At which biaxial strain in the (001) plane does the volume per atom of Si3Ge2Sn (Imm2) come to 24.11 Å³, within 0.03 Å³? This is answered with calculations using PBE in VASP. At settings other than -1, -0.5, 0, +0.5 and +1 %, no runs could be done.

The first run, at -0.5 %, gives 23.66 Å³. Up to this point the value was too low. It is known that stretching a crystal usually gives it more volume, so the search moved to 0 % and obtained 23.80 Å³.

The last two runs give a linear estimate of about +1.11 %. The nearest setting to this is +1 %, where the result is 24.10 Å³. This result, 24.10 Å³ at +1 %, lies close enough to 24.11 Å³, and the search stops here.